SevenNet-l3i5 calculations in SevenNet are run one candidate at a time to find which of 14 crystals that contain oxygen has a mean nearest-neighbour distance of 1.95 Å, within 0.01 Å.

Known values of mean atomic mass for all candidates are as follows.

| candidate | mean atomic mass (u) |
|---|---|
| LaNbO4 (P-4m2) | 49.3 |
| TiNiO3 (R3c) | 30.9 |
| Sn3PbO8 (Immm) | 57.6 |
| ScGa3Cu4O8 (P-3m1) | 39.8 |
| K2TaNbO6 (I4mm) | 44.8 |
| LaAgO2 (P6_3/mmc) | 69.7 |
| KLiNb2O6 (R3) | 32.8 |
| Ta2CuO6 (P4_2/mnm) | 57.9 |
| Ba2In2O5 (Ima2) | 64.9 |
| TaGaO4 (P2/c) | 52.4 |
| SrCaTi2O6 (Imm2) | 31.9 |
| Ag8O3F (P-3m1) | 77.5 |
| Li2TaSbO6 (R-3) | 41.3 |
| Na3Co3GeO8 (P2/m) | 29.8 |

Guiding the choice here is a trend from earlier results for crystals that contain oxygen, in which a higher mean atomic mass mostly comes with a larger mean nearest-neighbour distance.

The first candidate is Ta2CuO6, with a mean nearest-neighbour distance of 2.01 Å.

Since the result is too high, TaGaO4 is chosen for its lower mean atomic mass (52.4 u). It gives 1.95 Å.

This matches the target of 1.95 Å within the tolerance, and after two runs the crystal sought has been found.